For TaSiC2 (P3m1), the biaxial strain in the (0001) plane is varied until the volume per atom comes to 12.27 Å³ within 0.01 Å³, with each run calculated by PET-OMAD-S in UPET. We can run the calculations at 0, +0.5, +1 and +1.5 %, and at no other settings.

The first run, at 0 %, gives 12.18 Å³. So far the result is too low. It is known that stretching a crystal usually gives it more volume. Following this, the search moves to +0.5 % and obtains 12.27 Å³. Being within the tolerance, this result concludes the search.